**Screening crystals of three elements for a target effective electron mass**

Calculations with PBE+D3(BJ) in CP2K were run on one candidate at a time to find which of 10 crystals of three elements had an effective electron mass of 0.18 mₑ, within 0.02 mₑ. Earlier calculations had already given band gap for every candidate. These values are listed below.

```
candidate,structure,band gap (eV)
Ca4Sb2O,I4/mmm,0.8
SiAsCl,Ima2,0.9
HgPbSe2,P3m1,0.5
CaMg2Bi2,P-3m1,0.6
Si4SnC5,P3m1,1.1
CaH2O2,P-3m1,4.2
BaSrF4,P4/mmm,6.5
In2PI,R3m,0.9
GeSnS4,I4_1/a,0.8
SnSiO4,I-4,3.3
```

Among crystals of three elements, a larger band gap had mostly gone with a larger effective electron mass in earlier results, and the choice was guided by this.

Starting with SnSiO4, the result was 0.61 mₑ. To bring the value down toward the target, HgPbSe2 was taken next for its smaller band gap of 0.5 eV. The result was 0.14 mₑ. A straight line through the last two results put the target at a band gap of about 0.7 eV. Of the remaining candidates, CaMg2Bi2 came nearest, with 0.6 eV, and it gave 0.04 mₑ. Contrary to the rule of thumb, CaMg2Bi2 moved the result away from the target. This showed that band gap alone did not decide the outcome, and the search went on. Since the last result fell short of the target, Si4SnC5 was tried next, as its band gap of 1.1 eV was larger. It gave 0.40 mₑ. Being too high, the value called for a crystal with a smaller band gap. GeSnS4, at 0.8 eV, was chosen and gave 0.19 mₑ. This crystal was within the tolerance of the target, and the search ended after five runs.